### Screening of crystals of three elements for a target band gap

The search covers 15 crystals of three elements, with the aim of finding a band gap of 4.338 eV (tolerance 0.200 eV). Candidates were calculated one after another with HSE03 in VASP. Prior to these calculations, the crystal structures were relaxed with PBEsol. The candidates and their known values of mean atomic mass are given in the table below.

```
candidate         mean atomic mass (u)
GaIn2As3 (P-3m1)                  87.4
BeAgSb (P6_3mc)                   79.5
AlInP2 (P3m1)                     50.9
Al2In3P5 (I-4m2)                  55.3
Cs2SnCl6 (Fm-3m)                  66.4
Cu2SnS3 (Imm2)                    57.0
GaI3O9 (P6_3)                     45.7
Ca3BiN (Pm-3m)                    68.6
LiCoO2 (P6_3mc)                   24.5
SrCaF4 (P4/mmm)                   33.9
HfSiO4 (F-43m)                    45.1
Ti4Cr3N7 (C2/m)                   31.8
Ga2InAs3 (I-4m2)                  79.8
In3AsP2 (P3m1)                    80.2
Ga3SbAs2 (P3m1)                   80.1
```

The choice of candidates relied on earlier results for crystals of three elements, in which the band gap is mostly smaller where the mean atomic mass is higher.

1. The first candidate is SrCaF4, with a band gap of 8.832 eV.
2. Since the value exceeds the target, Ca3BiN was taken next because of its higher mean atomic mass of 68.6 u. The result is 0.848 eV.
3. A straight line through the last two results puts the target at a mean atomic mass of about 53.4 u. Of the remaining candidates, Al2In3P5 (55.3 u) comes nearest and gives 1.877 eV.
4. To raise the result, a candidate with a lower mean atomic mass was selected: HfSiO4, with 45.1 u. It gives 6.060 eV.
5. From a straight line through the previous two results, the target corresponds to a mean atomic mass of about 49.3 u. AlInP2, at 50.9 u, is nearest among those left. Its result is 2.012 eV.
6. Connecting the last two results by a straight line gives a mean atomic mass of about 47.6 u for the target. The next candidate, GaI3O9 (45.7 u), gives 4.218 eV.

This crystal meets the criterion, and the search stops here.